**Finding the share of Sn replaced by Ge that gives Sn2O3 (R-3) the median optical transition energy we want**

We want the share of Sn replaced by Ge at which the median optical transition energy of Sn2O3 (R-3) reaches 6.4 eV, within 0.1 eV, and we find it with rev-vdW-DF2 calculations in VASP. The runs are limited to 0, 25, 50, 75 and 100 %, and nothing in between.

Our first try is at 0 %, and it comes out at 5.6 eV. Starting at an end of the range, we get a value that is too low. That leaves one direction to search in. 25 % comes next and gives 6.1 eV.

The linear estimate from the last two runs puts the target at about 40 %. So we go to 50 %, the nearest setting we have, which gives 6.5 eV. That falls inside the tolerance around the target, and we are done after three runs.

Let's put every run in one table, in the order we made them.

\begin{tabular}{lr}
\hline
share replaced (\%) & median optical transition energy (eV) \\
\hline
0 & 5.6 \\
25 & 6.1 \\
50 & 6.5 \\
\hline
\end{tabular}